The aim is to find, among 11 films with (100) faces that contain silicon, one with a work function of 3.95 eV, within 0.04 eV. Candidates are calculated one at a time with PBEsol in GPAW.

Earlier calculations give the mean nearest-neighbour distance for each candidate, as listed below.

| candidate | crystal structure | film | mean nearest-neighbour distance (Å) |
|---|---|---|---|
| TiMoSi2(100) | P2_1/m | 9.7 Å | 2.5008 |
| WSiGe(100) | – | 8 Å, Ge at the surface | 2.5789 |
| LaRhSi3(100) | I4mm | 6.4 Å | 2.5171 |
| CoNiSi(100) | Pnma | 9.8 Å | 2.2815 |
| HfNiSiGe(100) | Pmn2_1 | 7.8 Å | 2.4348 |
| Pd2SiGe(100) | Pmn2_1 | 3.5 Å | 2.3298 |
| Si2Ge2SnC(100) | I-4m2 | 5.5 Å | 2.2286 |
| TiSi(100) | Cmmm | 5.4 Å | 2.6408 |
| CoIrSi2(100) | P2_1 | 9.1 Å | 2.3122 |
| CeRu2Si2(100) | I4/mmm | 8.3 Å | 2.4993 |
| ZrHfSi2(100) | Pmn2_1 | 7.5 Å | 2.5360 |

Guiding the choice here is a trend from earlier results for films with (100) faces that contain silicon, in which a larger mean nearest-neighbour distance mostly comes with a smaller work function.

WSiGe(100) is the first candidate. Its work function is 4.91 eV. Since the result is too high, TiSi(100) is chosen for its larger mean nearest-neighbour distance (2.6408 Å). It gives 3.98 eV. This matches the target of 3.95 eV within the tolerance, and after two runs the crystal sought has been found.